In this exercise, we look for the share of C replaced by F at which HfC (rock salt) has a density of states near the Fermi level of 0.205 states/eV per atom, to within 0.004 states/eV per atom. The calculations use GAM in VASP 6.6.1. The available runs cover 0, 3.7, 6.25 and 12.5 %, and no other settings.

We start at 3.7 % and get 0.178 states/eV per atom. That is too low. One run does not show which way to go, so the second run is at 6.25 %. It gives 0.203 states/eV per atom. This lies within the tolerance of the target, so no further runs are needed.